The aim is to identify which of 11 crystals that contain mercury has a minimum direct gap of 2.69 eV, within 0.10 eV. The minimum direct gap is calculated for one candidate at a time, using PBE0@PBE in GPAW. Prior to these calculations, all structures were relaxed with PBE.

The known values of mean atomic mass for the candidates are given below.

```json
[
  {"candidate": "Al2HgS4", "structure": "spinel", "mean atomic mass (u)": 54.68},
  {"candidate": "Cd2HgSe2S", "structure": "Imm2", "mean atomic mass (u)": 102.57},
  {"candidate": "CaHgPbSe3", "structure": "P-6", "mean atomic mass (u)": 114.13},
  {"candidate": "Zn2HgS3", "structure": "P6_3mc", "mean atomic mass (u)": 71.25},
  {"candidate": "Zn4HgTe5", "structure": "Imm2", "mean atomic mass (u)": 110.01},
  {"candidate": "ZnHg2Te3", "structure": "C2", "mean atomic mass (u)": 141.56},
  {"candidate": "BaHgO2", "structure": "R-3m", "mean atomic mass (u)": 92.48},
  {"candidate": "CaHgI2F2", "structure": "R-3m", "mean atomic mass (u)": 88.74},
  {"candidate": "MgHgTeSe", "structure": "R3m", "mean atomic mass (u)": 107.87},
  {"candidate": "Cs2HgO2", "structure": "I4/mmm", "mean atomic mass (u)": 99.68},
  {"candidate": "Mg2HgS3", "structure": "P6_3mc", "mean atomic mass (u)": 57.56}
]
```

The selection of candidates is guided by earlier results for crystals that contain mercury, in which a higher mean atomic mass mostly goes with a smaller minimum direct gap. The search begins with Al2HgS4. Its minimum direct gap is calculated to be 2.96 eV. The value lies above the target. The search therefore moves to Mg2HgS3, whose mean atomic mass of 57.56 u is higher, and obtains 2.73 eV. This crystal is therefore the one sought, and the search ends after two runs.